Finding the biaxial strain in the (0001) plane that gives ZrNb3Mo2N6 (P3m1) a chosen mean nearest-neighbour distance

My aim was to find the biaxial strain in the (0001) plane for which the mean nearest-neighbour distance of ZrNb3Mo2N6 (P3m1) comes to 2.218 Å with an accuracy of 0.002 Å. I did this with PET-OMAD-S in UPET. The settings available to me were -1.2, 0, +1.2 and +2.4 %, and no others.

I started at 0 % and got 2.196 Å.

The value so far was too low. Since stretching a crystal usually moves its atoms apart, I moved to +1.2 %, which gave 2.207 Å.

I drew a straight line through my last two results, which crosses the target near +2.4 %. The nearest setting available was +2.4 %, giving 2.218 Å.

Since this lies within the tolerance, I took it as the final result and stopped.